This search asks at which pressure the lattice parameter c of RbZr2InO6 (I-42m) reaches 8.2930 Å, within 0.0020 Å. MACE-MPA-0+D3(BJ) calculations in MACE answer it. For this question, the data set offers runs at 0, 2, 4 and 6 GPa and nowhere else.

The first run, at 4 GPa, gives 8.3055 Å.

The current value is too high, and pressure usually shortens the lattice parameters. The search therefore continues with 6 GPa, where it finds 8.2930 Å.

With this result inside the tolerance, the search is complete.